Which strain along [110] under uniaxial stress gives TaAl3 (I4/mmm) a volume per atom of 15.680 Å³, within 0.020 Å³? We find out by calculation with r2SCAN in the unnamed plane-wave code. Only the settings -2, -1, 0, +1 and +2 % are open to us.

At 0 %, the first run yields 15.640 Å³. At this point the value is too low. A known fact helps here: stretching a crystal usually gives it more volume. It points the search toward +2 %. The value for +2 % is 15.869 Å³. The target is bracketed by 0 % and +2 %. A run at +1 %, inside that range, gives 15.754 Å³. The target of 15.680 Å³ is bracketed by 0 % and +1 %. There is no setting between these two. Neither result is within the tolerance. We report 0 % as closest, with 15.640 Å³. A straight line between the two results hits the target at roughly +0.4 %.